The aim is to find a crystal among 12 crystals of two elements whose elastic constant C33 is 207 GPa, accurate to 20 GPa. Candidates are run one at a time with HSE06 in the unnamed code.

We already have the volumes per atom of all the candidates from earlier work:

| candidate | volume per atom (Å³) |
|---|---|
| TaN (WC type) | 10.671 |
| TaPd (P4/nmm) | 16.352 |
| V2In (I4/mmm) | 15.720 |
| AlPd3 (I4/mcm) | 14.567 |
| Ir3Ge (I4/mcm) | 14.075 |
| ZnS (R3m) | 19.973 |
| Al3Co (P6_3/mmc) | 13.628 |
| RhPb (NiAs type) | 20.313 |
| InMo3 (P4/mmm) | 16.871 |
| PtPb (NiAs type) | 22.019 |
| NbAl (P4/mmm) | 16.552 |
| Gd2C (R-3m) | 23.954 |

For crystals of two elements, previous results suggest that the elastic constant C33 is usually lower when the volume per atom is larger. This steers the search.

1. For Al3Co, the first candidate, the calculated elastic constant C33 is 315 GPa.
2. Since the value is too high, a crystal with a larger volume per atom comes next. That is V2In, at 15.720 Å³, and it yields 214 GPa.

That makes this the crystal we were after, and the search is complete.